The question is at which biaxial strain in the (0001) plane the density of B2PN (R3m) reaches 3.122 g/cm³, within 0.006 g/cm³. It is answered by calculations with GFN1-xTB in tblite. At settings other than -2.4, -1.6, -0.8 and 0 %, no runs could be done.

At 0 %, the first calculation yields 3.082 g/cm³. It is known that stretching a crystal usually lowers its density. With the current value too low, the search therefore moves to −0.8 %, where the result is 3.123 g/cm³. Since this value satisfies the tolerance, the search terminates after two runs.